The aim is to identify, among 10 crystals that contain antimony, a crystal whose bulk modulus is 40 GPa to within 3 GPa. Candidates are calculated one after another with PET-OMAD-S using UPET 0.3.1.

The mean nearest-neighbour distance of each candidate is known from earlier calculations and is listed below.

```
candidate       structure  mean nearest-neighbour distance (Å)
KPbSb              P4/nmm                               3.3001
Mg6Bi3Sb               Cm                               2.9188
Sc2NiPdSb2          P-4m2                               2.6473
Al2InSbAs2           Imm2                               2.5245
Ga4In4Bi4Sb3As        R3m                               2.7263
AlGa7Sb2As6            R3                               2.4736
Al2GaSb3             P3m1                               2.6542
ZrHfRu2Sb2            R3m                               2.7007
Sb4C3                R-3m                               2.2545
Li2CuSb          P6_3/mmc                               2.6332
```

Among crystals that contain antimony, a larger mean nearest-neighbour distance has mostly gone with a lower bulk modulus in earlier results, and the search uses this as a guide. Calculated first, AlGa7Sb2As6 has a bulk modulus of 56 GPa. The value is above the target. Next comes a crystal with a larger mean nearest-neighbour distance: Li2CuSb, at 2.6332 Å. Its result is 45 GPa. The straight line through the two most recent results reaches the target at a mean nearest-neighbour distance of about 2.7057 Å. ZrHfRu2Sb2, whose mean nearest-neighbour distance of 2.7007 Å is nearest, yields 137 GPa. The result for ZrHfRu2Sb2 moved away from the target, contrary to the rule of thumb. The mean nearest-neighbour distance therefore does not determine the outcome alone. As the result exceeds the target, the next candidate should have a larger mean nearest-neighbour distance. KPbSb, with 3.3001 Å, yields 19 GPa. This result is too low. A crystal with a smaller mean nearest-neighbour distance is therefore next. This is Mg6Bi3Sb, with a mean nearest-neighbour distance of 2.9188 Å. It gives 38 GPa. With this result the target of 40 GPa is met within the tolerance, and this crystal is therefore the answer.